# CdTe (zinc blende): band gap as controlled by thickness of a film with (110) faces

Using HSE06 in VASP 6.6.1, the thickness of a film with (110) faces was adjusted from run to run to bring the band gap of CdTe (zinc blende) to 2.13 eV, within 0.04 eV. Before these calculations, all geometries had been optimised using PBE. The available settings are limited to 4.7, 7, 9.3 and 11.7 Å.

At 11.7 Å, the starting point, the result is 1.98 eV.

An undershoot at the very first run, which used the outermost setting, leaves a single direction open. Moving one step in that direction, to 9.3 Å, gives 2.12 eV.

As this is close enough to the target of 2.13 eV, no further runs were needed.